Which biaxial strain in the (10-10) plane gives GaInP2 (R3m) a mean nearest-neighbour distance of 2.4003 Å, to within 0.0020 Å? We find out by calculating with PBE in VASP. The runs are limited to -3.6, -2.4, -1.2 and 0 %, and nothing in between.

We begin with 0 %, which gives 2.4336 Å. Right now we are too high. Here the physics helps: stretching a crystal usually moves its atoms apart. That points us to −1.2 %, which gives 2.4172 Å. We take a linear estimate through the last two runs: about −2.4 %. The nearest available setting, −2.4 %, gives 2.4016 Å. That falls inside the tolerance around the target, and we are done after three runs.